Screening crystals that contain hafnium for a particular formation energy

Here, 14 crystals that contain hafnium are candidates for a formation energy of -0.78 eV/atom, with a tolerance of 0.10 eV/atom. Their formation energies are calculated singly with LAK, run in VASP, until one fits. For each candidate, the mean nearest-neighbour distance is already known from previous calculations:

| candidate | structure | mean nearest-neighbour distance (Å) |
|---|---|---|
| Zr2HfTiO8 | C2/m | 2.0325 |
| HfZnP2 | R3m | 2.4563 |
| CaHfO3 | cubic perovskite | 2.2142 |
| HfTiSi2O8 | I-4m2 | 1.6954 |
| HfRhSi | P-62m | 2.5831 |
| HfTi4N5 | I4/m | 2.1338 |
| ZrHfGe2 | P4/mmm | 2.7465 |
| HfSiO4 | Cmmm | 1.8475 |
| HfSi2SnO8 | Immm | 1.8415 |
| Hf3WO8 | C222 | 2.0467 |
| HfNb2C3 | P-3m1 | 2.2815 |
| SrHfO3 | cubic perovskite | 2.2348 |
| Hf3Fe6Sn2C | P-3m1 | 2.4922 |
| HfTaN2 | P-6m2 | 2.2614 |

The choice of candidates is guided by a trend seen in earlier results for crystals that contain hafnium, in which a larger mean nearest-neighbour distance is mostly accompanied by a higher formation energy.

Beginning with HfTi4N5, the formation energy is found to be -1.81 eV/atom. Since the value is too low, the next candidate should have a larger mean nearest-neighbour distance. HfTaN2, with 2.2614 Å, gives -1.31 eV/atom. A linear estimate from the last two results gives a mean nearest-neighbour distance of about 2.3967 Å. HfZnP2 is nearest among those left. Its mean nearest-neighbour distance is 2.4563 Å, and it gives -0.59 eV/atom. Since the value is too high, the next candidate should have a smaller mean nearest-neighbour distance. HfNb2C3, with 2.2815 Å, gives -0.74 eV/atom. That matches the target of -0.78 eV/atom, so this crystal is the one being looked for.